For Rh (fcc) we search for the share of Rh replaced by V that gives a lattice parameter a of 3.800 Å within 0.001 Å. Each run is an r2SCAN calculation in VASP 6.6.1. The setup allows runs at 0, 3.7, 6.25 and 12.5 % and at nothing in between.

Starting point: 12.5 %, which gives 3.792 Å.

Because the first run already used an extreme setting and its value was too low, the search can only move in one direction. We tried 3.7 % next, which gives 3.802 Å.

Drawing a straight line through the last two points puts the target near 5.5 %. So we go to 6.25 %, which gives 3.800 Å.

That meets the target of 3.800 Å within the tolerance, so no further runs are needed.